# Which of the crystals of three elements has the wanted volume per atom

Search over 11 crystals of three elements. Target volume per atom: 11.967 Å³ within 1.000 Å³. Each candidate is a separate PBE calculation in the unnamed code. The table lists the mean atomic mass of all candidates, known beforehand.

```json
[
  {"candidate": "FeCu2Se3", "structure": "P-6m2", "mean atomic mass (u)": 69.98},
  {"candidate": "GaTl6Sb", "structure": "P-6m2", "mean atomic mass (u)": 177.22},
  {"candidate": "Al6CoRh5", "structure": "Cmmm", "mean atomic mass (u)": 61.28},
  {"candidate": "TiSi5C6", "structure": "P3m1", "mean atomic mass (u)": 21.70},
  {"candidate": "Hf4AlN3", "structure": "P6_3/mmc", "mean atomic mass (u)": 97.87},
  {"candidate": "ScHO", "structure": "Fddd", "mean atomic mass (u)": 20.65},
  {"candidate": "GaInBi2", "structure": "R3m", "mean atomic mass (u)": 150.63},
  {"candidate": "Na5In3O4", "structure": "P2", "mean atomic mass (u)": 43.62},
  {"candidate": "AlIn2Sb3", "structure": "P3m1", "mean atomic mass (u)": 103.65},
  {"candidate": "FeNi2B3", "structure": "C2/m", "mean atomic mass (u)": 34.28},
  {"candidate": "Al3In2N5", "structure": "R-3m", "mean atomic mass (u)": 38.06}
]
```

Known trend for crystals of three elements: mean atomic mass and volume per atom mostly rise together. The choice of candidates follows this.

1. AlIn2Sb3 is calculated first. It gives 34.315 Å³.
2. The result is above the target. ScHO has a lower mean atomic mass (20.65 u) and is tried next. It gives 11.354 Å³.

This is the crystal that was looked for. The search ends here.